Using VASP 6.6.1 with r2SCAN, I determine which of 13 films that contain indium has a band gap of 2.1 eV, to within 0.1 eV, by calculating one candidate after another.

Earlier calculations give the following mean nearest-neighbour distance for the candidates.

```
candidate        crystal structure    film  mean nearest-neighbour distance (Å)
ScInO3(11-20)                 P3m1   6.7 Å                               2.0486
Al2InP3(11-20)                P3m1   6.0 Å                               2.3643
InAlSb2(11-20)                 R3m   4.5 Å                               2.6727
In2Ge(110)            antifluorite   7.2 Å                               2.9138
InBP2(11-20)                  P3m1   7.2 Å                               2.0887
GaIn2Sb2As(010)               Imm2   8.6 Å                               2.7866
Al2InBP4(11-20)               P3m1   3.8 Å                               2.1656
GaInAs2(100)                Pmn2_1  12.4 Å                               2.4859
InN(001)                 rock salt   9.3 Å                               2.3160
In3SbAsP(010)                   Cm   6.5 Å                               2.6120
GaInAsN(11-20)                P3m1   3.7 Å                               2.0306
LaInO(100)                  P4/nmm   4.0 Å                               2.4664
Sc3InN4(100)                I4/mmm  11.3 Å                               2.2221
```

Earlier results for films that contain indium show that those with a larger mean nearest-neighbour distance mostly have a smaller band gap. I use this to guide the choice of the next candidate. The first candidate is LaInO(100), which gives 0.0 eV. The last value is too low. I continue with GaInAsN(11-20), whose mean nearest-neighbour distance of 2.0306 Å is smaller, and get 2.1 eV. With this crystal the target is met, and I end the search after two runs.